For SrCN2 (R-3m), we look for the pressure that brings the density to 3.39 g/cm³, within 0.02 g/cm³. The runs are done with rev-vdW-DF2 in CP2K 2026.2. Runs can only be done at 0, 2, 4, 6 and 8 GPa. Nothing in between is available.

A first run at 0 GPa gives a value of 3.04 g/cm³. We know that pressure raises the density. With the value so far too low, the next setting to try is 4 GPa. It gives 3.23 g/cm³. A straight line through the last two runs reaches the target at about 7.4 GPa. The nearest available setting is 8 GPa, which gives 3.39 g/cm³. This lies within the tolerance, and the search ends.